**Target volume per atom of BaSe (rock salt) and the share of Se replaced by Te that yields it**

The aim is to find the share of Se replaced by Te that brings the volume per atom of BaSe (rock salt) to 36.9 Å³, within 0.3 Å³. We answer this with PBEsol in VASP. The available settings are limited to 0, 25, 50, 75 and 100 %.

We start at 100 % and obtain 41.8 Å³. Because the first run already sits at the end of the available range and its result is too high, the search continues on the one remaining side with 50 %, which yields 38.7 Å³. A linear estimate from the last two runs places the target near 21 %. We run the closest available setting, 25 %, and obtain 36.9 Å³. This value is within the tolerance, which ends the search.

The table below lists all runs described above in the order in which we performed them.

\begin{tabular}{lr}
\hline
share replaced (\%) & volume per atom (Å³) \\
\hline
100 & 41.8 \\
50 & 38.7 \\
25 & 36.9 \\
\hline
\end{tabular}